### Which of the crystals that contain potassium has the required volume per atom?

Here we search 13 crystals that contain potassium for a volume per atom of 23.58 Å³, allowing 1.00 Å³ either way. Every calculation is a PET-MAD-S 1.6 run in UPET, made for one candidate before moving on.

Each candidate's mean atomic mass is available in advance, and the values are set out below.

```
candidate           structure  mean atomic mass (u)
K3Au3Sb2                 R-3m                   119
K4Br2O                 I4/mmm                    47
K6Au2Si5Ge3                Pm                    62
K2S3                   Cmc2_1                    35
KMgH3        cubic perovskite                    13
K2PdBr4                P4/mmm                    72
RbK2BiCl6               Fm-3m                    59
K5Ba2Sb3               I4/mmm                    84
K4Se3S3                    P1                    49
KNbO3                    Amm2                    36
KAs4ClO6               P6/mmm                    39
KLaO2                    R-3m                    53
K2InBO4                 F-43m                    33
```

Earlier results for crystals that contain potassium show that those with a higher mean atomic mass mostly have a larger volume per atom. We use this to guide the choice.

The search opens with K5Ba2Sb3, which gives 44.34 Å³. Too high, so a lower mean atomic mass is wanted. We take K2InBO4 (33 u), which yields 15.79 Å³. A linear estimate from the last two results points to a mean atomic mass of roughly 47 u. Among those not yet tried, K4Br2O lies nearest with 47 u, and we obtain 31.44 Å³. Drawing a straight line through the two most recent results, we expect the target near a mean atomic mass of 40 u. The closest remaining candidate is KAs4ClO6, at 39 u, which yields 17.80 Å³. After four runs, the position is as follows. The search rule and the values already obtained place the wanted mean atomic mass between 39 u and 47 u, yet no remaining candidate lies within those limits. The nearest we came was KAs4ClO6, with 17.80 Å³.